Question: at which biaxial strain in the (001) plane does the mean nearest-neighbour distance of PdPtIr2Si4 (Pm) reach 2.381 Å, within 0.001 Å? Calculations with PET-MAD-S 1.6 in UPET answer it. Settings are limited to -3.6, -2.4, -1.2 and 0 %.

Starting at 0 % gives 2.400 Å. The value so far is too high. Since stretching a crystal usually moves its atoms apart, the next run uses −1.2 %, which gives 2.393 Å. A straight line through the two latest runs hits the target at about −3.3 %. At −3.6 %, the nearest available setting, the result is 2.381 Å. The target, 2.381 Å, is reached within tolerance, so the search ends here after three runs.

The runs described above are listed below in the order they were made.

```
strain (%)  mean nearest-neighbour distance (Å)
0                                         2.400
−1.2                                      2.393
−3.6                                      2.381
```